We search 11 crystals of three elements for one with a minimum direct gap of 2.29 eV, within 0.10 eV. Each candidate is calculated separately with HSEsol in VASP. The structures were relaxed beforehand with PBE.

For all candidates, the mean atomic mass is known in advance:

```
candidate     structure  mean atomic mass (u)
Na2NiF6           Fm-3m                    24
HfPtGe     half-Heusler                   149
ZrGe3O8            C222                    36
Li3PO4           Pmn2_1                    14
TiSiO4               P2                    23
InAgO2             R-3m                    64
ScInO3             C2/m                    42
Sc3GaN4          P4/mmm                    33
WSnO5            Pmn2_1                    55
HfSn3O8            Pmmm                    55
LiAgF2           Pmn2_1                    38
```

For crystals of three elements, those with a higher mean atomic mass mostly have a smaller minimum direct gap. We use this to choose the next candidate. We calculate TiSiO4 first and get 5.49 eV. Above target. InAgO2 has a higher mean atomic mass, 64 u, and gives 2.28 eV. The target is met by InAgO2, at 2.28 eV, after two runs.